At what biaxial strain in the (100) plane is the mean nearest-neighbour distance of HfTi3O8 (C222) equal to 1.9397 Å, within 0.0005 Å? We answer with PBEsol runs in GPAW. The search is restricted to -3, -1.5, 0, +1.5 and +3 %, since no other settings can be run.

We begin at 0 % and obtain 1.9408 Å. So far the result is too high, and stretching a crystal usually moves its atoms apart. This points to −1.5 %, which gives 1.9383 Å. Between −1.5 % and 0 % the result passes 1.9397 Å, but no available setting lies within the tolerance. Best: 0 %, giving 1.9408 Å. A straight line through the two results gives about −0.7 % for 1.9397 Å.